# Finding the share of Tl replaced by Mg that gives YTl (CsCl type) a chosen bulk modulus

Let's find the share of Tl replaced by Mg at which the bulk modulus of YTl (CsCl type) hits 51.48 GPa, within 1.00 GPa. We use Quantum ESPRESSO with PBEsol for each run. The settings we can run are 0, 33.3, 66.7 and 100 %, and those are the only ones available to us.

The first run is at 100 %, and it gives 43.25 GPa.
Starting at the edge of the available settings gave a value below what we want. Nothing lies past that edge, so the search can only continue inward, with 33.3 %. That run gives 60.37 GPa.
From the last two runs, a linear estimate says about 68 %. We go to 66.7 %, as close as we can get, and the result is 51.81 GPa.
This is close enough to 51.48 GPa, and we can stop after three runs.